The aim is to find, among 11 crystals of space group Pmmm, one with a bulk modulus of 186.32 GPa, within 5.00 GPa. Candidates are calculated one by one with MACE-MPA-0 in MACE.

For each candidate, the volume per atom from earlier calculations is as follows:

| candidate | volume per atom (Å³) |
|---|---|
| Ti3NbSi2Ge2 | 15.812 |
| BaSrTiSnO6 | 13.416 |
| TiSnO4 | 11.648 |
| ZrHf3C3O | 12.462 |
| TaNb3O8 | 12.192 |
| BaSrTiNbO6 | 13.365 |
| HfVIrWO8 | 11.836 |
| Ni5Cu4Pd3Sn4 | 14.311 |
| NbCoIrRu | 14.123 |
| Y2PBrCl2 | 28.573 |
| Mn2AlCu | 13.033 |

Among crystals of space group Pmmm, earlier results link a larger volume per atom to a lower bulk modulus in most cases. The search uses this.

The search starts with BaSrTiSnO6, which gives 148.60 GPa. A smaller volume per atom should raise the result, so TiSnO4 (11.648 Å³) follows and gives 187.77 GPa. This crystal is the one sought, and the search ends.